## Screening crystals that contain nitrogen for a target band gap

This search looks among 9 crystals that contain nitrogen for one with a band gap of 3.60 eV, within 0.10 eV. Candidates are calculated one by one with r2SCAN-L in VASP. Relaxation of the structures was done earlier, with r2SCAN+rVV10.

The table below gives the mean atomic mass of each candidate, which is already known.

```
candidate  structure  mean atomic mass (u)
ZnSi4PbN2      P-6m2                 51.62
BN               R3m                 12.41
ZnSn4PbN2      P-6m2                 96.93
ZnGe4PbN2      P-6m2                 73.89
B4PN3           Imm2                 14.53
B2PN            Amm2                 16.65
B4P3N           Imm2                 18.77
Al3GaSbN3       P3m1                 39.31
Ti4ZnPbN2      P-6m2                 61.51
```

For crystals that contain nitrogen, earlier results link the mean atomic mass and the band gap. A higher mean atomic mass mostly means a smaller band gap. The choice of candidates follows this rule. B4P3N is the first candidate. It gives 0.57 eV. The result is below the target. The next choice is BN (R3m), with a lower mean atomic mass of 12.41 u. It gives 4.32 eV. A linear estimate from the last two results gives a mean atomic mass of about 13.63 u. The closest remaining candidate is B4PN3, at 14.53 u. It gives 1.69 eV. This search closes without a result. The target is 3.60 eV. The results so far place the wanted mean atomic mass between 12.41 u and 14.53 u. No untried candidate has a value there. The best result was 4.32 eV, for BN (R3m).